### Finding the pressure that gives BaHfTi2O6 (R32) the wanted mean nearest-neighbour distance

Task: find the pressure at which the mean nearest-neighbour distance of BaHfTi2O6 (R32) reaches 2.035 Å, within 0.001 Å. Calculations use PET-OMat-S in UPET 0.3.1. The calculations cover 0, 3, 6 and 9 GPa. No other settings are available.

We begin at 0 GPa and get 2.040 Å. The last result was too high. The next step follows because pressure usually brings the atoms closer together. It is 6 GPa, which gives 2.031 Å. A straight line through the last two runs reaches the target at about 3.3 GPa. The nearest available setting is 3 GPa. It gives 2.035 Å. The target was 2.035 Å. This result is within the tolerance, so the search stops.

All runs are listed below in the order they were made.

| pressure (GPa) | mean nearest-neighbour distance (Å) |
|---|---|
| 0 | 2.040 |
| 6 | 2.031 |
| 3 | 2.035 |